**Tuning the density of In6IrSi2O8 (Fm-3m) by biaxial strain in the (001) plane**

We determine the biaxial strain in the (001) plane at which the density of In6IrSi2O8 (Fm-3m) reaches 6.741 g/cm³, within 0.010 g/cm³, using PBE calculations in SIESTA 5.4.2. Calculations are available only at -3.6, -2.4, -1.2 and 0 %.

Starting at 0 %, we obtain 6.615 g/cm³. The value so far is too low. Since stretching a crystal usually lowers its density, the next run used -2.4 %, which gave 6.742 g/cm³. The result meets the target of 6.741 g/cm³ within the tolerance, ending the search after two runs.